Step by step: matching a target substitution energy among point defects in crystals that contain bismuth

Which of these 11 point defects in crystals that contain bismuth has a substitution energy of −3.6 eV, to within 0.2 eV? To find out, we calculate the substitution energy for one candidate at a time, using HSE06 in the unnamed code. For each candidate, the change in volume per atom is already known from earlier calculations. The table that follows lists them.

```
candidate,crystal structure,defect,change in volume (%)
Al4Bi2O9,Pbam,"Ti-doped, cell of 30 atoms",-0.86
Ti4Bi2O11,C2/m,"S-doped, cell of 34 atoms",5.34
TiBi2O5,Cmc2_1,"S-doped, cell of 32 atoms",3.58
LiRuBi2O6,P2_1/c,"Sn-doped, cell of 40 atoms",-0.02
Bi,R-3m,"As-doped, cell of 32 atoms",-1.08
Bi2S3O12,C2/c,"Sb-doped, cell of 34 atoms",0.68
Pd9Sn2Bi,P4/mmm,"Pb-doped, cell of 24 atoms",0.85
Bi2SeO2,I4/mmm,"S-doped, cell of 25 atoms",-0.95
BiFeO3,R3c,"Ta-doped, cell of 40 atoms",-0.20
Zn2BiSbO6,R-3,"F-doped, cell of 30 atoms",3.23
Ag4SnBi,F-43m,"In-doped, cell of 24 atoms",-1.31
```

Earlier calculations on point defects in crystals that contain bismuth show a trend that guides our choice: crystals of this kind with a larger change in volume per atom mostly have a higher substitution energy.

We start with Ta-doped BiFeO3, whose substitution energy comes out as −3.0 eV. The result is above the target. Moving to a smaller change in volume per atom leads to Ti-doped Al4Bi2O9, whose change in volume per atom is −0.86 %. The calculation gives −3.5 eV. We can stop here: this crystal meets the target of −3.6 eV.